# Selecting from crystals that contain selenium by band gap

We seek, among 13 crystals that contain selenium, a crystal whose band gap is 0.48 eV to within 0.07 eV. Each candidate is calculated in turn using PBEsol in FLEUR.

For all candidates, the mean atomic mass is available beforehand:

```
candidate           mean atomic mass (u)
ZrSnSe4 (Cmmm)                      87.6
Zn4TeSe2S (Pm)                      72.4
LiAuSe (P6_3/mmc)                   94.3
Sc2Se3 (P-3m1)                      65.4
Bi4Se3 (R-3m)                      153.3
ZnBeSe2 (P-4m2)                     58.1
MgSe2 (Pa-3)                        60.7
Fe4Sb2TeSe (P-6m2)                  84.2
CsInSe2 (I4/mcm)                   101.4
In2BiSbSe4 (C2/m)                  109.5
BeCdTeSe (Pmm2)                     82.0
CdPbTeSe (R3m)                     131.5
NaNbSe2 (P6_3/mmc)                  68.5
```

For crystals that contain selenium, earlier results indicate that the band gap is mostly smaller where the mean atomic mass is higher. The choice of candidates follows this trend.

Start with Fe4Sb2TeSe. The result is 0.00 eV.

The result falls short of the target. We therefore choose NaNbSe2, whose mean atomic mass is lower (68.5 u), and obtain 0.48 eV.

Since this agrees with the target 0.48 eV, the crystal sought has been found.